## Crystals that contain tungsten with a prescribed mean nearest-neighbour distance

The search covers 15 crystals that contain tungsten, with a mean nearest-neighbour distance of 2.73 Å, within 0.04 Å, as the aim. One candidate at a time is calculated with r2SCAN+rVV10 in the unnamed code.

For all candidates, the mean atomic mass is known in advance:

| candidate | mean atomic mass (u) |
|---|---|
| V2W2Te3S5 (Cm) | 84.4 |
| WSe2 (R3m) | 113.9 |
| WMo3O12 (Pm) | 41.5 |
| W2Te3S (Cm) | 130.4 |
| W2Mo2Te7Se (Pm) | 127.6 |
| WPI (P6_3mc) | 113.9 |
| W3MoTe4Se4 (Pm) | 122.8 |
| WTe2 (R3m) | 146.3 |
| WSe3 (Cmcm) | 105.2 |
| WMoO6 (Pm) | 47.0 |
| NbW2MoSe8 (P-6m2) | 99.0 |
| W3Te5S (Cm) | 135.7 |
| W2Te3Se (P-6m2) | 138.2 |
| WO3 (P4/nmm) | 58.0 |
| WS2 (R3m) | 82.7 |

Among crystals that contain tungsten, a higher mean atomic mass has mostly come with a larger mean nearest-neighbour distance in earlier results, which guides the selection.

The first candidate is W3MoTe4Se4, with a mean nearest-neighbour distance of 2.61 Å. This result is too low, so a crystal with a higher mean atomic mass is taken next: W3Te5S, with a mean atomic mass of 135.7 u. It gives 2.58 Å. Contrary to the rule of thumb, W3Te5S lies further from the target, which shows that the mean atomic mass does not decide alone. The search continues. Since the result is too low, WTe2 is taken next, with its higher mean atomic mass of 146.3 u. It gives 2.72 Å. After three runs, WTe2 gives 2.72 Å and so meets the target.